Finding a target effective hole mass within crystals of three elements

Which of 14 crystals of three elements has an effective hole mass of 0.52 mₑ, within 0.07 mₑ? I calculate the effective hole mass with optB86b-vdW in VASP 6.6.1, one candidate at a time. The geometries used here had been relaxed with r2SCAN in advance. From earlier calculations, I already have the band gap for every candidate:

<table>
<tr><th>candidate</th><th>structure</th><th>band gap (eV)</th></tr>
<tr><td>LaScO3</td><td>P3m1</td><td>3.5</td></tr>
<tr><td>Tl4SeS3</td><td>Fmm2</td><td>0.4</td></tr>
<tr><td>HfSnO4</td><td>R-3m</td><td>2.4</td></tr>
<tr><td>Si5SnC6</td><td>P3m1</td><td>1.0</td></tr>
<tr><td>IrSnSe</td><td>P2_1/c</td><td>0.5</td></tr>
<tr><td>Zr3SiO8</td><td>P2/m</td><td>2.7</td></tr>
<tr><td>LiNbS3</td><td>R3c</td><td>0.9</td></tr>
<tr><td>ZrHfO4</td><td>R-3m</td><td>3.5</td></tr>
<tr><td>Zn5Te2Se3</td><td>R3m</td><td>0.5</td></tr>
<tr><td>TiSi3O8</td><td>P2/m</td><td>1.2</td></tr>
<tr><td>Sc3AlN4</td><td>Pm</td><td>1.0</td></tr>
<tr><td>ScAlN2</td><td>Cm</td><td>0.8</td></tr>
<tr><td>WPbO4</td><td>P2_13</td><td>4.5</td></tr>
<tr><td>Ga3AlN4</td><td>Pm</td><td>2.5</td></tr>
</table>

For crystals of three elements, a larger band gap has mostly gone with a larger effective hole mass in earlier results, and this guided my choice. The first candidate is HfSnO4, with an effective hole mass of 1.12 mₑ. The result is too high. I move to a smaller band gap and try TiSi3O8 (1.2 eV), which gives 1.60 mₑ. The result for TiSi3O8 moved away from the target, against the rule of thumb, so the band gap is not all that counts. I continue the search. To bring the value down, I pick Tl4SeS3, with a smaller band gap (0.4 eV), and get 0.54 mₑ. It matches the target of 0.52 mₑ, so the search ends with this crystal.